We looked for the share of Si replaced by Ge at which the lattice parameter b of PtSi (Pnma) comes to 3.6101 Å, allowing a tolerance of 0.0010 Å. Each run used PBEsol in VASP. Bear in mind that we can only look at 0, 6.25, 12.5 and 25 %, since those are the settings for which runs can be done here.

At 0 %, the starting point, the result is 3.6075 Å. The first run sat at one end of the available settings and its value came out too low. That leaves only the settings on one side, so the next run uses 6.25 %, which gives 3.6143 Å. The search ends without a match. Settings 0 % and 6.25 % sit next to each other and bracket the target of 3.6101 Å, yet both miss it by more than the tolerance. Of the two, 0 % comes closest at 3.6075 Å, and linear interpolation puts the target at roughly 2.4 %.